We want to know at which biaxial strain in the (0001) plane the strain normal to the plane of Zn2NCl (R3m) reaches 0.993 %, within 0.100 %. We answer this with PBE+D3(BJ) calculations in GPAW. Runs are available at -2, -1, +1 and +2 % and at no other settings.

A first calculation at −1 % returns 0.538 %.

The value obtained so far is too low. Since a crystal that is stretched in a plane usually gets thinner across it, the next run uses −2 %, which gives 1.051 %.

That is within the tolerance, and the search stops here, after two runs in total.

By interpolation, the setting for exactly 0.993 % lies at about −1.89 %.